# On the biaxial strain in the (001) plane needed for a given mean nearest-neighbour distance in InAs (zinc blende)

To find the biaxial strain in the (001) plane that brings the mean nearest-neighbour distance of InAs (zinc blende) to 2.6345 Å within 0.0010 Å, runs with revPBE+D3(BJ) in CP2K 2026.2 are made at several settings. Runs could be performed at -3, -2, -1 and 0 % and at no other settings.

A first calculation at 0 % gives 2.6413 Å. Here the value was too high, and stretching a crystal usually moves its atoms apart. The next setting chosen on that basis was −1 %, giving 2.6341 Å. That result is within the tolerance, and no further runs were needed.